**Search among crystals of space group P6_3mc that contain oxygen for a given minimum direct gap**

Which of 14 crystals of space group P6_3mc that contain oxygen has a minimum direct gap of 1.28 eV, within 0.20 eV? The minimum direct gap is calculated with r2SCAN in the unnamed code, one candidate at a time.

Each candidate's volume per atom, as found in earlier calculations, appears in the table below.

```
candidate  volume per atom (Å³)
HfGeO4                   25.175
SiGeO4                   18.697
CaInAsO                  21.295
YGaCO                    13.665
La4MgS6O                 22.450
CaGaAsO                  18.861
SrGeO3                   13.130
SrNiO3                   11.973
CaAlAsO                  18.543
CuCNO                    12.206
SnSiO4                   22.204
CdHClO                   15.117
ZnO                      11.801
SrSnO3                   16.499
```

The search is guided by a trend seen in earlier results for crystals of space group P6_3mc that contain oxygen: where the volume per atom is larger, the minimum direct gap is mostly larger as well.

Starting with SrNiO3, the result is 1.92 eV. This is too high, so the next candidate has a smaller volume per atom: ZnO, at 11.801 Å³. It gives 1.16 eV. Its result meets the target of 1.28 eV within the tolerance, and the search among the crystals ends.